### Density across crystals that contain ruthenium: locating a target value

The candidates are 12 crystals that contain ruthenium, and the target is a density of 6.1 g/cm³, within 0.3 g/cm³. Calculations with LDA in SIESTA treat them one at a time. Each candidate comes with a known mean atomic mass, listed here.

```json
[
  {"candidate": "NbPtRu2 (Heusler)", "mean atomic mass (u)": 122.5},
  {"candidate": "CoRuMo4 (R-3m)", "mean atomic mass (u)": 90.6},
  {"candidate": "Ni2Ru5Si2Ge2 (P3m1)", "mean atomic mass (u)": 74.9},
  {"candidate": "AlCuRu2 (I-4m2)", "mean atomic mass (u)": 73.2},
  {"candidate": "Al3NiCuRu (Amm2)", "mean atomic mass (u)": 50.7},
  {"candidate": "Ru3WO8 (P2/m)", "mean atomic mass (u)": 51.3},
  {"candidate": "HfRu (CsCl type)", "mean atomic mass (u)": 139.8},
  {"candidate": "NiRuGe (P6_3/mmc)", "mean atomic mass (u)": 77.5},
  {"candidate": "Ca2TiRuO6 (Pmm2)", "mean atomic mass (u)": 32.5},
  {"candidate": "NiRu2 (Immm)", "mean atomic mass (u)": 86.9},
  {"candidate": "RuTe2 (Pa-3)", "mean atomic mass (u)": 118.8},
  {"candidate": "NbRuN2 (P3m1)", "mean atomic mass (u)": 55.5}
]
```

Earlier results show a trend among crystals that contain ruthenium: the mean atomic mass and the density mostly rise together, so a higher mean atomic mass points to a higher density. The candidates are chosen accordingly.

For NbPtRu2, the first candidate, the result is 13.8 g/cm³. With the result above the target, the search moves to a lower mean atomic mass and takes Ca2TiRuO6 (32.5 u), which gives 4.8 g/cm³. A straight line through the last two results puts the target at a mean atomic mass of about 45.5 u. Of the remaining candidates, Al3NiCuRu comes nearest with 50.7 u and gives 6.9 g/cm³. The results so far, read with the rule that directed the search, narrow the mean atomic mass of the wanted crystal to the range from 32.5 u to 50.7 u. No candidate not yet computed falls within it, so the search ends here after three runs. The best approach to the target of 6.1 g/cm³ was 6.9 g/cm³, obtained for Al3NiCuRu.